Among 13 crystals with the antifluorite structure, we look for a minimum optical phonon frequency of 196 cm⁻¹, within 6 cm⁻¹. The minimum optical phonon frequency of each candidate is calculated in turn, with PBEsol in VASP.

Here are the candidates together with their known mean atomic mass.

| candidate | mean atomic mass (u) |
|---|---|
| Pd2Si | 80.3 |
| Ga2Pd | 82.0 |
| In2Pd | 112.0 |
| In2Ag | 112.5 |
| Ag2Sn | 111.5 |
| Ni2Si | 48.5 |
| Li2S | 15.3 |
| Zn2Au | 109.2 |
| Li2Pb | 73.7 |
| Na2O | 20.7 |
| V2Co | 53.6 |
| Ti2Ni | 51.5 |
| Mg2Cu | 37.4 |

For crystals with the antifluorite structure, earlier results give a useful rule: the mean atomic mass and the minimum optical phonon frequency mostly move in opposite directions, so a higher mean atomic mass points to a lower minimum optical phonon frequency. We let this guide the search.

1. Our first calculation is for Ti2Ni, with a result of 228 cm⁻¹.
2. That is too high, so we turn to a crystal with a higher mean atomic mass: Li2Pb, with 73.7 u. It gives 261 cm⁻¹.
3. Here the rule of thumb fails: Li2Pb takes us further from the target. The mean atomic mass alone does not decide the result, but we continue. To bring the result down, we pick a crystal with a higher mean atomic mass, namely Zn2Au at 109.2 u. The calculation gives 144 cm⁻¹.
4. The linear estimate gives a mean atomic mass of about 93.4 u. The nearest candidate left is Ga2Pd, whose mean atomic mass is 82.0 u, and its result is 160 cm⁻¹.
5. Too low. We therefore choose Pd2Si, with a lower mean atomic mass of 80.3 u, and obtain 193 cm⁻¹.

So this crystal fits the target within the tolerance, and we stop here.